Using PBE in GPAW 26.7.0, I look for the biaxial strain in the (111) plane at which the volume per atom of CuI (zinc blende) equals 27.83 Å³, within 0.07 Å³. Keep in mind that the calculations cover just -2, -1, 0 and +2 %. Values in between were not computed.

Starting at 0 %, I obtain 28.50 Å³. The value so far is too high. Since stretching a crystal usually gives it more volume, I know which side to search on, and I try −1 % next. It gives 28.15 Å³. Drawing a straight line through the last two results, I expect the target near −1.9 %. I run the closest available setting, −2 %, and get 27.81 Å³. This is within the tolerance of the target, so I stop here after three runs.